In this search, the setting that changes is the biaxial strain in the (0001) plane, and the goal is a density of 11.98 g/cm³ for Co2Ni2Pt (R3m), within 0.03 g/cm³. All runs use EAM in LAMMPS. It helps to keep in mind that the calculations cover just -1.2, 0, +1.2 and +2.4 %, and nothing beyond these settings.

Starting at -1.2 %, the calculation returns 12.30 g/cm³. It is known that stretching a crystal usually lowers its density. Because the result obtained so far is too high, the next run uses +1.2 %, and it yields 11.96 g/cm³. With this, the target of 11.98 g/cm³ is met within the tolerance, and no further runs are needed. Interpolated between the runs, the point of exactly 11.98 g/cm³ lies near +1.06 %.